For Bi2Sb2Te3Se3 (Cm), the question was which share of Te replaced by S would bring the formation energy to −0.283 eV/atom, within 0.006 eV/atom. Runs with SevenNet-l3i5+D3(BJ) in SevenNet were made to settle it. Only 0, 33.3, 66.7 and 100 % were open to calculation, so the answer had to be chosen from among these values.

The first run, at 66.7 %, gave −0.346 eV/atom.

The value was too low. Since one run could not tell us the direction, we tried 100 % next and obtained −0.373 eV/atom.

The direction had been wrong. A run at 0 %, on the other side, gave −0.255 eV/atom.

From the last two runs, a linear estimate put the target at about 24 %. The nearest setting we could use was 33.3 %. It gave −0.284 eV/atom.

With −0.284 eV/atom at 33.3 %, the target of −0.283 eV/atom was met after four runs.